# Biaxial strain in the (001) plane as a route to a target Fermi velocity in Cu3Ag (C2/m)

Calculations with r2SCAN in VASP serve to find the biaxial strain in the (001) plane that brings the Fermi velocity of Cu3Ag (C2/m) to 11.0 ×10⁵ m/s, to within 0.1 ×10⁵ m/s. Calculations are available only at -1.2, 0, +1.2 and +2.4 %, so the answer must be chosen from these settings.

At 0 %, the starting point, the result is 10.7 ×10⁵ m/s. The value is below the target. As a single point gives no direction, the next run is at +2.4 %, which yields 10.4 ×10⁵ m/s. That step moved away from the target. The search therefore turns to the other side, at -1.2 %, and obtains 11.0 ×10⁵ m/s. The target of 11.0 ×10⁵ m/s is thereby reached within the tolerance, after three runs in total.